Finding the share of Ni replaced by Co that gives Al7Ni5Pt2 (P2/m) a chosen longitudinal speed of sound

The aim here is a longitudinal speed of sound of 5.529 km/s for Al7Ni5Pt2 (P2/m), to within 0.030 km/s, by adjusting the share of Ni replaced by Co. Each trial is a calculation with SevenNet-l3i5 in SevenNet. Only the following settings can be computed: 0, 60, 80 and 100 %.

At 100 %, the starting point, the result is 5.657 km/s.

The first run already used a setting at one end of the available range, and its result came out too high. That leaves only settings on one side to try, so the next run uses 60 %. It gives 5.314 km/s.

If the result changed in a straight line, the target would lie at about 85 %. The run at 80 %, the nearest available setting, gives 5.524 km/s.

This result is within the tolerance, which brings the search to an end.